To identify which of 12 crystals that contain oxygen reaches a band gap of 7.5 eV within 0.3 eV, the band gap is calculated candidate by candidate with PBE0 as implemented in the unnamed code. The mean atomic mass is already known for each candidate and is listed in the following table.

```json
[
  {"candidate": "CdAl2O4", "structure": "spinel", "mean atomic mass (u)": 33},
  {"candidate": "Al2O3", "structure": "R3m", "mean atomic mass (u)": 20},
  {"candidate": "Ga2O3", "structure": "C2/m", "mean atomic mass (u)": 37},
  {"candidate": "KNbO3", "structure": "Amm2", "mean atomic mass (u)": 36},
  {"candidate": "SrO", "structure": "CsCl type", "mean atomic mass (u)": 52},
  {"candidate": "Li2O", "structure": "antifluorite", "mean atomic mass (u)": 10},
  {"candidate": "BeO", "structure": "wurtzite", "mean atomic mass (u)": 13},
  {"candidate": "SiO2", "structure": "P4_2/nmc", "mean atomic mass (u)": 20},
  {"candidate": "SnO", "structure": "rock salt", "mean atomic mass (u)": 67},
  {"candidate": "LaAlO3", "structure": "R-3c", "mean atomic mass (u)": 43},
  {"candidate": "CuO", "structure": "Cc", "mean atomic mass (u)": 40},
  {"candidate": "SiO2", "structure": "P4_12_12", "mean atomic mass (u)": 20}
]
```

The choice of candidates was guided by earlier results for crystals that contain oxygen, according to which those with a higher mean atomic mass mostly show a smaller band gap.

The search is begun with CuO, giving 0.0 eV. This result is too low, so a crystal with a lower mean atomic mass is taken next: Li2O, with a mean atomic mass of 10 u. It gives 7.4 eV. This crystal meets the target within the tolerance and is thus the one being looked for.